Which biaxial strain in the (001) plane gives AlRu (CsCl type) an in-plane stress of 7.2 GPa, within 0.8 GPa? Calculations with PBE in CP2K will tell us. The runs available to us cover -2.4, -1.2, +1.2 and +2.4 %, and nothing in between.

We start at -1.2 % and get -4.1 GPa. Here is the reasoning. The value is too low, and more stretching needs more tensile stress. Following that, we pick +2.4 % and get 7.3 GPa. And that does it. At +2.4 % the value is 7.3 GPa, close enough to 7.2 GPa, and it took two runs. An interpolation between the runs gives about +2.37 % as the setting for exactly 7.2 GPa.